Target: Debye temperature of 237 K (tolerance 30 K). Candidates: 13 crystals with the rock-salt structure. Method: AM05, SIESTA 5.4.2, one candidate per run. Table: mean nearest-neighbour distance per candidate, from earlier calculations.

| candidate | mean nearest-neighbour distance (Å) |
|---|---|
| YAs | 2.8804 |
| ScN | 2.2372 |
| VC | 2.0605 |
| YS | 2.7325 |
| TiC | 2.1473 |
| LaS | 2.9183 |
| TaB | 2.2774 |
| KCl | 3.1817 |
| PbS | 2.9777 |
| TaGe | 2.6033 |
| TiN | 2.1069 |
| NaH | 2.4226 |
| SrO | 2.5747 |

Among crystals with the rock-salt structure, a larger mean nearest-neighbour distance has mostly gone with a lower Debye temperature in earlier results, and the search uses this. First calculated: ScN, with a Debye temperature of 904 K. Since the value is above the target, PbS is chosen for its larger mean nearest-neighbour distance (2.9777 Å). Result: 228 K. With 228 K, PbS meets the target of 237 K after two runs.